To find which of 11 crystals that contain scandium has a maximum zone-centre phonon frequency without LO shift of 279 cm⁻¹ within 10 cm⁻¹, candidates are calculated singly with PET-MAD-S 1.6 in UPET 0.3.1.

The table lists the volume per atom of each candidate from earlier calculations.

| candidate | structure | volume per atom (Å³) |
|---|---|---|
| ScTiH4 | R-3m | 8.0 |
| ScAlAs2 | P3m1 | 25.7 |
| MgScTe2I | I-4m2 | 35.0 |
| YScIn2N4 | Pmmm | 12.8 |
| Na3ScCl4F2 | I4/mmm | 29.6 |
| Sc5GaN6 | P2/m | 11.0 |
| Sc2O3 | R-3c | 11.7 |
| ScTiN2 | Pmmn | 10.4 |
| ScTaC2 | R-3m | 11.8 |
| LaScInN3 | I4mm | 14.5 |
| ScAlIn2N4 | Cm | 13.9 |

The choice among crystals that contain scandium is guided by earlier results. Within crystals that contain scandium, a larger volume per atom mostly comes with a lower maximum zone-centre phonon frequency without LO shift. The search starts with YScIn2N4, which gives 585 cm⁻¹. With the value too high, the next candidate is ScAlAs2, with a larger volume per atom (25.7 Å³). It yields 335 cm⁻¹. A straight line through the last two points suggests a volume per atom of about 28.6 Å³, so Na3ScCl4F2, with 29.6 Å³, is next. It gives 553 cm⁻¹. Na3ScCl4F2 goes against the rule of thumb and moves away from the target. Other factors than the volume per atom play a part, and the search goes on. With the value too high, the next candidate is MgScTe2I, with a larger volume per atom (35.0 Å³). It yields 276 cm⁻¹. The search ends with this crystal, which meets the target of 279 cm⁻¹ after four runs.